Among 13 crystals of space group P-3m1, one is sought whose elastic constant C12 equals 67 GPa to within 5 GPa. Candidates are calculated one by one with PET-OMat-S in UPET. The table lists the mean nearest-neighbour distance of each candidate, taken from earlier calculations.

| candidate | mean nearest-neighbour distance (Å) |
|---|---|
| SrCaMg2H8 | 1.9142 |
| CrPtTe2 | 2.8118 |
| Ti2NbN3 | 2.1409 |
| ZrTa2N3 | 2.2179 |
| Al6Co2Ni | 2.4432 |
| In3Ag2 | 2.8835 |
| Pb6SeS5 | 3.0131 |
| Ti2CrN3 | 2.0963 |
| NiWP2 | 2.3464 |
| Zr2CrCN2 | 2.2199 |
| NbMnBi2 | 2.8625 |
| Mn2Fe | 2.5025 |
| Zr4BS2N | 2.4307 |

Earlier results for crystals of space group P-3m1 show that those with a larger mean nearest-neighbour distance mostly have a lower elastic constant C12. This guides the choice.

For the first candidate, Mn2Fe, the calculated elastic constant C12 is 99 GPa.

To bring the value down, a candidate with a larger mean nearest-neighbour distance is taken: CrPtTe2, at 2.8118 Å. The result is 70 GPa.

This crystal fulfils the condition. The search ends after two runs.